For FeCu2Sn (Amm2), the pressure is sought at which the mean nearest-neighbour distance comes to 2.581 Å, with a tolerance of 0.001 Å. The runs are SevenNet-0 calculations performed in SevenNet. Runs can be performed at 0, 2, 4 and 6 GPa and at no other settings.

At 6 GPa, the first calculation yields 2.573 Å. The current value is too low. It is known that pressure usually brings the atoms closer together. The search therefore moves to 2 GPa, which yields 2.580 Å. The result is within the tolerance, so the search is complete after two runs.